## Finding the biaxial strain in its plane that gives WMo3S8 (single layer) a target mean nearest-neighbour distance

We look for the biaxial strain in its plane at which WMo3S8 (single layer) has a mean nearest-neighbour distance of 2.4206 Å, within 0.0020 Å, and run Stillinger-Weber calculations in LAMMPS to find it. A run is possible at 0, +0.8, +1.6 and +3.2 %, and at no setting in between or beyond.

We start at +1.6 % and obtain 2.4014 Å.

So far the result is too low. Because stretching a crystal usually moves its atoms apart, the next run uses +3.2 % and obtains 2.4202 Å.

This lies within the tolerance, so the search stops.